The task is to find the pressure at which CsCl (CsCl type) has a mean nearest-neighbour distance of 3.4188 Å, within 0.0050 Å. For this, calculations are made with PBEsol in Quantum ESPRESSO 7.5. The choice of settings is limited, since a run can be set up only at 0, 0.5, 1, 1.5 and 2 GPa.

The first run is made at 0 GPa, and a value of 3.5184 Å is obtained. So far the result is too high. It is known that pressure usually brings the atoms closer together. Accordingly, 0.5 GPa is tried next, and 3.4890 Å is obtained. The next setting is found with a straight line through the last two runs, which meets the target at about 1.69 GPa. At 1.5 GPa, the nearest setting available, a value of 3.4400 Å is obtained. If a straight line is drawn through the last two results, the target is reached at about 1.93 GPa. The run is made at the nearest available setting, 2 GPa, and gives 3.4191 Å. The difference from the target, 3.4188 Å, is now within the tolerance, so the search can be ended.

All runs described above are listed in the table below, in the order in which they were made.

```json
[
  {"pressure (GPa)": 0, "mean nearest-neighbour distance (Å)": 3.5184},
  {"pressure (GPa)": 0.5, "mean nearest-neighbour distance (Å)": 3.4890},
  {"pressure (GPa)": 1.5, "mean nearest-neighbour distance (Å)": 3.4400},
  {"pressure (GPa)": 2, "mean nearest-neighbour distance (Å)": 3.4191}
]
```